For Ge2Se3S (C2), the biaxial strain in the (001) plane is varied until the mean nearest-neighbour distance comes to 2.308 Å within 0.001 Å. Runs use VASP 6.6.1 with r2SCAN. Only the settings -2.4, -1.2, 0, +1.2 and +2.4 % are available for runs.

Starting at 0 %, the result is 2.314 Å.

So far the value is too high. Given that stretching a crystal usually moves its atoms apart, −2.4 % is run next and produces 2.308 Å. This meets the target 2.308 Å within the tolerance. The search ends here, after two runs.